**Locating a wanted maximum zone-centre phonon frequency without LO shift among crystals that contain platinum**

Among 12 crystals that contain platinum, one with a maximum zone-centre phonon frequency without LO shift of 181.7 cm⁻¹ within 9.0 cm⁻¹ is the goal. We compute the maximum zone-centre phonon frequency without LO shift candidate by candidate with PET-OMAD-S in UPET 0.3.1. Earlier calculations supply the mean nearest-neighbour distance for all candidates, and the table below lists them.

```
candidate,mean nearest-neighbour distance (Å)
Al2InPt (P-3m1),2.5714
Pt2SiSn (Pmc2_1),2.4360
AlAgPtRu (F-43m),2.6641
ZnAgPt2 (P4/mmm),2.6685
PtSb2 (Pa-3),2.6782
Pt6Si2Ge (Fmmm),2.4728
Pt5Mo (P-62m),2.7281
Ti2AlPt2As (Pmn2_1),2.5199
PtIrSi (half-Heusler),2.4307
LaZnPt2 (P4/mmm),2.8099
PtW (Pmma),2.7306
LiGaInPt (F-43m),2.7358
```

Earlier results for crystals that contain platinum show that those with a larger mean nearest-neighbour distance mostly have a lower maximum zone-centre phonon frequency without LO shift, and this guides the choice of the next candidate.

First in line is Pt5Mo, with a calculated maximum zone-centre phonon frequency without LO shift of 192.1 cm⁻¹. That is too high, so the next candidate has a larger mean nearest-neighbour distance: PtW, at 2.7306 Å. It gives 177.2 cm⁻¹. With this result, the search has found the crystal it looks for.